The question here is at which strain along [001] under uniaxial stress the volume per atom of ZrTa2 (I4/mmm) reaches 18.65 Å³, within 0.02 Å³. We answer it with LDA calculations in GPAW 26.7.0. Only the settings -3, -1.5, 0, +1.5 and +3 % can be computed, and the search is restricted to these values.

The first run, at 0 %, gives 18.57 Å³.

The result so far is too low, and stretching a crystal usually gives it more volume. On that basis the search continues with +1.5 %, which returns 18.65 Å³.

This is within the tolerance, so the search ends here.